# The electron affinity of films with (10-10) faces and a search for a target value

There are 12 films with (10-10) faces to choose from, and the one wanted has an electron affinity of 4.028 eV, to within 0.070 eV. Its electron affinity is found by calculations with PBE in the unnamed code, done for one candidate after another.

Earlier calculations give the band gap for every candidate, as shown in the following table.

\begin{tabular}{lrrr}
\hline
candidate & crystal structure & film & band gap (eV) \\
\hline
AlInCu2O4(10-10) & P-3m1 & 13.5 Å & 0.343 \\
Ge(10-10) & R-3 & 6.5 Å, H-capped & 0.835 \\
HgTe(10-10) & P3\_221 & 5.5 Å & 0.210 \\
GaCuO2(10-10) & P6\_3/mmc & 7.9 Å & 0.515 \\
Al5InN6(10-10) & P31m & 14.4 Å & 2.440 \\
AlGa5N6(10-10) & P31m & 9.6 Å & 1.901 \\
MgZn3CdHgO6(10-10) & – & 10 Å, Hg at the surface & 1.239 \\
AlN(10-10) & wurtzite & 10.8 Å & 2.626 \\
InN(10-10) & wurtzite & 9.3 Å & 0.360 \\
GeC(10-10) & wurtzite & 8.4 Å, H-capped & 2.692 \\
Zn3Cd3TeSe3S2(10-10) & P31m & 6.3 Å & 1.959 \\
MgZn3CdCuO6(10-10) & – & 10 Å, Cu at the surface & 0.405 \\
\hline
\end{tabular}

For films with (10-10) faces, previous calculations suggest that a larger band gap usually goes together with a smaller value of the electron affinity. The search made use of this trend. For the first candidate, InN(10-10), the calculated electron affinity is 4.772 eV. Since the result is above the target, a crystal with a larger band gap is chosen next. This is MgZn3CdHgO6(10-10), whose band gap is 1.239 eV, and it gives 4.785 eV. The result for MgZn3CdHgO6(10-10) does not follow the rule of thumb and lies further from the target. This means that other things besides the band gap play a part, and the search goes on. Since the result is above the target, a crystal with a larger band gap is chosen next. This is Zn3Cd3TeSe3S2(10-10), whose band gap is 1.959 eV, and it gives 3.822 eV. The last two results give a straight line. The target lies at a band gap of about 1.805 eV. Of the candidates left, AlGa5N6(10-10) is closest (1.901 eV). It gives 3.990 eV. This matches the target of 4.028 eV within the tolerance, so the search among the crystals ends here.